At which pressure does the density of NiCu7 (Cmmm) come to 9.24 g/cm³, within 0.04 g/cm³? We determine this with PBE in GPAW. The available settings are 0, 4, 8, 12 and 16 GPa, and no others.

At 0 GPa, the first run yields 8.80 g/cm³. So far the result is too low, and pressure raises the density. The search therefore continues with 4 GPa and obtains 9.03 g/cm³. A straight line through the last two runs reaches the target at about 7.7 GPa. The nearest available setting is 8 GPa, and it gives 9.24 g/cm³. With this value inside the tolerance, no further run is needed.

The table below lists every run described above in the order in which it was made.

```
pressure (GPa)  density (g/cm³)
0                          8.80
4                          9.03
8                          9.24
```